Finding which of the 11 crystals of space group P2_1/m has a mean nearest-neighbour distance of 1.7546 Å, within 0.0300 Å, meant calculating the candidates one after the other, which I did with PBE in VASP. The table below lists the mean atomic mass of each candidate, which was already known.

| candidate | mean atomic mass (u) |
|---|---|
| HfSnO4 | 60.2 |
| YSc2N3 | 36.8 |
| Ti2CoNiSi2 | 44.9 |
| Ti3PtSi4 | 56.4 |
| Li4H3ClO3 | 10.4 |
| NbNi6Mo | 67.6 |
| ZrTiSi2 | 48.8 |
| Y2TiMnO6 | 37.7 |
| HfTi3Si4 | 54.3 |
| Zr2NiP | 68.0 |
| Ni3PdGe4 | 71.6 |

Among crystals of space group P2_1/m, a higher mean atomic mass has mostly gone with a larger mean nearest-neighbour distance in earlier results, which helped decide which candidate to try.

The first candidate was ZrTiSi2, with a mean nearest-neighbour distance of 2.5501 Å.

Being too high, the result pointed to a crystal with a lower mean atomic mass. That was Li4H3ClO3, at 10.4 u, with a result of 1.4599 Å.

That is too low, so next I took a crystal with a higher mean atomic mass: YSc2N3, whose mean atomic mass is 36.8 u. It gave 2.2699 Å.

We have now finished three runs without finding a suitable crystal. Taken together, the search rule and the results suggest a mean atomic mass somewhere between 10.4 u and 36.8 u, with 1.7546 Å as the value we were after, but there is no candidate left to try in that range. For reference, the closest value came from Li4H3ClO3, which gave 1.4599 Å.